The question is at which biaxial strain in the (001) plane the effective hole mass of Mg3Cd2O5 (Immm) reaches 1.594 mₑ, within 0.020 mₑ. It is answered by calculations with PBEsol in the unnamed code. At settings other than 0, +1, +2 and +3 %, no runs could be done.

Starting at 0 %, one obtains 1.504 mₑ.

The value from the first run is too low, and that run used the extreme setting. Accordingly, the search continues on the one remaining side with +2 %, which gives 1.634 mₑ.

By a linear estimate based on the last two runs, the target lies at about +1.4 %. The next run is therefore at +1 %, with the result 1.551 mₑ.

The target of 1.594 mₑ falls between the results for +1 % and +2 %, two adjacent settings, and outside the tolerance of both. The result for +2 %, 1.634 mₑ, is the closer. Connecting the two results by a straight line gives about +1.5 % as the point where the target is reached.